Searching crystals that contain antimony for a chosen band gap

Here the question is which of 9 crystals that contain antimony reaches a band gap of 1.7 eV, within 0.1 eV. The candidates are calculated with PBEsol0 in PySCF, one at a time. Before these calculations, the structures had been relaxed with another method, PBEsol.

The table below gives the known mean atomic mass of each candidate.

```
candidate,mean atomic mass (u)
GaIn3Sb2As2 (P3m1),100.94
Al2Ga2Sb3As (Pm),79.20
VFeSb (half-Heusler),76.18
Ga2In2SbAs2P (Pm),83.96
AlSb (zinc blende),74.37
B2SbP (P-4m2),43.59
Al2SbAs (R3m),62.66
InAlSb2 (P-4m2),96.33
In4SbAs2P (Pmm2),95.23
```

Since earlier results for crystals that contain antimony show that a higher mean atomic mass mostly goes with a smaller band gap, we can use the mean atomic mass to guide the choice.

1. The first candidate is AlSb, with a band gap of 2.3 eV.
2. This is above the target. A higher mean atomic mass should help. Ga2In2SbAs2P has a mean atomic mass of 83.96 u, and its result is 0.4 eV.
3. A linear estimate from the two most recent results suggests a mean atomic mass of roughly 77.40 u. The closest candidate left is VFeSb, at 76.18 u, which yields 2.1 eV.
4. A straight line through the last two results puts the target at a mean atomic mass of about 78.01 u. Of the remaining candidates, Al2Ga2Sb3As comes nearest, with 79.20 u, and gives 1.7 eV.

Since the result lies within the tolerance of the target, this is the crystal we were searching for.